The aim is to find the biaxial strain in the (0001) plane at which ZrHf (WC type) attains a density of 10.04 g/cm³, to within 0.02 g/cm³. Calculations with PBEsol in VASP provide the answer. We restrict the runs to 0, +1, +2 and +3 %, and no intermediate settings are computed.

The first run, at 0 %, gives 10.17 g/cm³. The current result is too high, and stretching a crystal usually lowers its density. The next run therefore uses +1 % and yields 10.05 g/cm³. This is within the tolerance of the target value, so the search ends.